## Picking one of the crystals of space group P6_3/mmc by its density

Here is our question. Which of 11 crystals of space group P6_3/mmc has a density of 6.038 g/cm³, within 0.400 g/cm³? We calculate the density for one candidate at a time, using PBE in the unnamed code.

Here are the candidates with their mean atomic mass. These values are known in advance.

```
candidate,mean atomic mass (u)
CoW2,142.2
Ba3Hf,147.6
CsPbSe3,115.4
In2Ge,100.8
K3Rh,55.1
AuBiO3,90.8
Ca3P,37.8
H,1.0
As3P,63.9
Nb2W,123.2
RbCl3,48.0
```

For crystals of space group P6_3/mmc, a higher mean atomic mass mostly goes with a higher density. Earlier results show this. It helps us pick the next candidate.

1. We start with Nb2W. The calculation gives 11.309 g/cm³.
2. The value lies above the target. The next candidate should have a lower mean atomic mass. As3P has 63.9 u, and it gives 5.847 g/cm³.

So this crystal matches the target of 6.038 g/cm³. We can stop the search now.